### Which biaxial strain in the (010) plane gives LiAgS (Cmcm) the wanted in-plane stress

This entry looks for the biaxial strain in the (010) plane at which LiAgS (Cmcm) has an in-plane stress of −0.952 GPa, within 0.090 GPa. The runs use LDA in VASP. No setting other than -2, -1, +1 and +2 % is open for a run.

At −1 %, the first result is −0.473 GPa.

So far the result is too high. Since more stretching needs more tensile stress, the search moves to −2 %. The value there is −0.977 GPa.

−2 % gives −0.977 GPa, which matches −0.952 GPa within the tolerance. The search used two runs.

By interpolation, exactly −0.952 GPa corresponds to about −1.95 %.